Runs with LDA in GPAW 26.7.0 are used to find the biaxial strain in the (0001) plane that brings the minimum direct gap of YGa2InO6 (P-3m1) to 2.13 eV, within 0.01 eV. Before these calculations, all structures had been relaxed with PBEsol. Calculations are available only at -3, -1.5, 0, +1.5 and +3 %.

Starting at 0 %, the value is 2.16 eV. The result lies above the target, and one run cannot tell which way to move. Trying -3 % gives 2.29 eV.

Wrong direction: the next run, at +1.5 % on the other side, gives 2.13 eV. The search therefore ends, since the result is within the tolerance.